Identification among films that contain tantalum of a crystal with a given density of states near the Fermi level

Which of 11 films that contain tantalum has a density of states near the Fermi level of 0.505 states/eV per atom, to within 0.020 states/eV per atom? Candidates are calculated one after another with PBEsol in GPAW.

The following table lists the mean nearest-neighbour distance of the candidates, taken from previous calculations.

```
candidate         crystal structure                     film  mean nearest-neighbour distance (Å)
TaGa3(100)                        –  10 Å, Ga at the surface                                2.678
TiTaAl2C4(010)                 C2/m                    7.7 Å                                2.097
TaWMo(110)                     I4mm                   11.2 Å                                2.682
TiTa2Si3Ge3(001)                 C2                    6.7 Å                                2.597
TiTaSi4(110)                   C2/m                   10.2 Å                                2.478
TaSiGe(001)                       –   8 Å, Ge at the surface                                2.650
TaW(110)                       Cmme                    6.6 Å                                2.643
TaSi2(001)                        –   8 Å, Si at the surface                                2.551
TaNb2B6(11-20)                    –   9 Å, Ta at the surface                                1.980
Ta2NbC3(10-10)                P-3m1                   10.9 Å                                2.113
Ta2AlGa(110)                   Pmmm                   11.6 Å                                2.762
```

In earlier results for films that contain tantalum, those with a larger mean nearest-neighbour distance have, for the most part, a higher density of states near the Fermi level. The selection of candidates takes this into account.

For the first candidate, TiTaAl2C4(010), the calculation yields 0.350 states/eV per atom. With the value too low, Ta2NbC3(10-10) is chosen next for its larger mean nearest-neighbour distance of 2.113 Å. The calculation returns 0.409 states/eV per atom. This lies below the target. With its larger mean nearest-neighbour distance of 2.478 Å, TiTaSi4(110) is calculated next and gives 0.497 states/eV per atom. The deviation from the target is within the tolerance, which identifies this crystal as the one sought.